**Setting the lattice parameter a of Ta2WMoP4 (Cm) through the choice of share of P replaced by As**

For Ta2WMoP4 (Cm), which share of P replaced by As brings the lattice parameter a to 8.694 Å, within 0.005 Å? Each trial is a PBEsol calculation in VASP 6.6.1. The available settings are 0, 8.33, 12.5 and 25 %. There are no runs at any other setting.

Starting point: 12.5 %, which gives 8.647 Å. Too low, and one run alone gives no direction. At 25 % the result is 8.696 Å. Inside the tolerance. The search finishes after two runs.